Screening crystals of space group C2 by formation energy

The question was which of 13 crystals of space group C2 has a formation energy of -2.03 eV/atom, to within 0.07 eV/atom. I calculated the formation energy for one candidate at a time with r2SCAN in VASP 6.6.1. The candidates' mean nearest-neighbour distances, from calculations done earlier, are set out in this table:

```
candidate       mean nearest-neighbour distance (Å)
ZrWSi2Ge2                                    2.5716
AuPdSn4Bi4                                   2.8650
AlGa5Sb4As2                                  2.5356
Al3InCu2Au2Te8                               2.6306
Mg2SiSnN4                                    1.8912
TaNbAg2O6                                    1.9902
Ti2TaNbV2N6                                  2.0858
Sc2In2P3F3                                   2.2647
GaInCu2W4O16                                 1.8897
TiC3O8                                       1.4136
Cd4Sb6ICl                                    2.7817
ZrGeSn2Se4S4                                 2.3778
Zn3CuSiSn3P8                                 2.3414
```

Within crystals of space group C2, earlier results point to a higher formation energy for those with a larger mean nearest-neighbour distance in most cases, so I used that as a guide.

The search began with Ti2TaNbV2N6, giving -1.43 eV/atom. With the result too high, I turned to GaInCu2W4O16, which has a smaller mean nearest-neighbour distance (1.8897 Å), and obtained -2.02 eV/atom. This crystal fits the target, so no further candidates needed checking.